The task is to find, among 11 films that contain oxygen, one whose ionisation energy is 5.34 eV within 0.10 eV. Candidates are calculated one by one with PBE0@PBE, using GPAW. The crystal structures had been relaxed beforehand with PBE.

Earlier calculations give the band gap of each candidate, as listed in the following table.

```
candidate,crystal structure,film,band gap (eV)
BeO(100),P4_2/mnm,9.3 Å,7.99
MgSiO3(10-11),R-3,7.9 Å,5.56
Mg2ZnO3(010),Immm,8.5 Å,4.81
NbSi2BiO8(100),I-4m2,6.9 Å,4.46
ZrO2(010),P2_1/c,7.9 Å,4.30
Sr2HfO4(010),Pbam,5.2 Å,4.65
Ge3SO5(001),–,"11 Å, S at the surface",3.54
ZrHfO4(010),Pc,15.9 Å,6.41
Al2O3(110),C2/m,8.6 Å,5.69
Li2NbBiO6(11-20),R-3,5.3 Å,3.20
CdSn2O3(100),C2/m,9.1 Å,3.04
```

For films that contain oxygen, earlier results link a larger band gap to a higher ionisation energy in most cases. The choice of the next candidate follows this rule. For MgSiO3(10-11), the first candidate, the calculation gives 7.29 eV. This is too high, so a crystal with a smaller band gap comes next: Ge3SO5(001), with 3.54 eV. It gives 8.19 eV. With Ge3SO5(001), the result departs from the target rather than approaching it. This shows that the band gap is not all that matters, and the search continues. Being too high, the value points to a smaller band gap. Accordingly, CdSn2O3(100) (3.04 eV) is calculated next, giving 5.42 eV. This crystal is the one sought, and the search ends after three runs.